To find the pressure at which the lattice parameter c of W2SeO9 (P4/mmm) is 11.294 Å, within 0.004 Å, I ran a series of calculations with PBE in Quantum ESPRESSO. Bear in mind that the calculations can be set up at 0, 1.5, 3 and 4.5 GPa and at no other settings.

My starting point was 0 GPa, and the result there was 11.323 Å. Since the value was too high and pressure usually shortens the lattice parameters, the sensible next step was 1.5 GPa. It gave 11.292 Å. Since this lies within the tolerance, the search was complete after two runs. Exactly 11.294 Å would lie at about 1.40 GPa, going by an interpolation between the runs.